**Target band gap among crystals of space group P-4m2**

The aim is to find, among 9 crystals of space group P-4m2, a crystal whose band gap is 1.900 eV within 0.080 eV. Each candidate is calculated in turn with AM05 in SIESTA 5.4.2.

The table below gives the volume per atom of each candidate. All values come from earlier calculations.

```
candidate  volume per atom (Å³)
GaInP2                     23.1
TiGeO4                      9.8
Zn2SeO                     16.4
GaInSb2                    32.3
GaInAs2                    26.0
YGaP2                      25.4
Hf2SiGeO8                  24.3
LaTaO4                     12.4
MgZnO2                     12.0
```

We rely on a trend found in earlier results for crystals of space group P-4m2. A larger volume per atom there mostly comes with a smaller band gap. This trend informs which candidate to try.

1. Starting with MgZnO2, the result is 1.994 eV.
2. The result is above the target. A larger volume per atom is chosen next: LaTaO4, with 12.4 Å³, which gives 1.909 eV.

This value is within the tolerance. The search ends with this crystal, after two runs.